We searched for the strain along [11-20] under uniaxial stress that brought the band gap of BN (P6_3/mmc) to 4.773 eV, within 0.004 eV, using HSE06@PBE calculations in GPAW 26.7.0. Before these calculations, the structures were relaxed with rev-vdW-DF2. Runs could be carried out only at 0, +0.8, +1.6 and +2.4 %.

At +2.4 %, the first calculation gave 4.686 eV. The opening run sat at one end of the range of settings, and its result was too low. That left settings on one side only, and the run at +1.6 % that followed gave 4.720 eV. A straight line through the last two runs reached the target at about +0.35 %. The nearest available setting was 0 %, which gave 4.772 eV. That result was close enough to 4.773 eV, so the search stopped after three runs.